This search looks for the biaxial strain in the (100) plane that brings the density of CuBSe2 (I-42d) to 5.898 g/cm³ within 0.010 g/cm³, using the unnamed plane-wave code with r2SCAN. Calculations are possible at -4.5, -3, -1.5 and 0 %, and at no other settings.

At 0 %, the first calculation comes out at 5.708 g/cm³. So far the value is too low, and stretching a crystal usually lowers its density. That points to -3 % as the next setting, and it gives 5.892 g/cm³. That is close enough to 5.898 g/cm³, and the search ends after two runs.